Which of these 12 crystals that contain silicon has a Debye temperature of 567.0 K, within 10.0 K? I calculate the Debye temperature one candidate at a time, with SevenNet-l3i5 in SevenNet 0.13.0. The mean atomic mass of each candidate is already known:

| candidate | structure | mean atomic mass (u) |
|---|---|---|
| MoSi2C3 | Imm2 | 31.4 |
| Nb2CoNiSi2 | R-3m | 59.9 |
| HfTiMo2Si8 | Pm | 53.6 |
| Hf2SiGe3N8 | Cm | 51.1 |
| HfVNiPt5Si8 | Pm | 93.0 |
| Mg3Si2GeP6 | C2 | 32.3 |
| Si3Ge7 | R3m | 59.3 |
| BaMg4Si3 | P4/mmm | 39.9 |
| MgSiN2 | I-42d | 20.1 |
| Zr3Si3N8 | R3 | 33.6 |
| Si3GeSn2C4 | R3m | 44.2 |
| NiPd2IrSi4 | Pm | 72.0 |

I rely on a trend seen in earlier results for crystals that contain silicon: a higher mean atomic mass usually means a lower Debye temperature.

First candidate: HfVNiPt5Si8. Result: 264.5 K.

Below target. The next choice is HfTiMo2Si8, with a lower mean atomic mass of 53.6 u, giving 388.6 K.

That is below the target. Next is MoSi2C3, with a lower mean atomic mass of 31.4 u. Result: 601.4 K.

A linear estimate gives a mean atomic mass of about 35.0 u. Among the remaining candidates, Zr3Si3N8 is closest with 33.6 u. It gives 569.9 K.

This crystal meets the target. Done after four runs.